For Y2O3 (P-3m1), the biaxial strain in the (11-20) plane giving a minimum direct gap of 4.56 eV within 0.02 eV is located with MS2 calculations in VASP 6.6.1. Computations were restricted to 0, +1, +2 and +3 %.

The calculation at 0 % comes first and gives 4.80 eV.
With the first run at an end of the range and its value too high, the remaining candidates all lie on one side. +1 % comes next and yields 4.70 eV.
A linear estimate from the last two runs puts the target at about +2.4 %. The nearest setting available is +2 %, which gives 4.57 eV.
The target of 4.56 eV is thus met within tolerance, after three runs.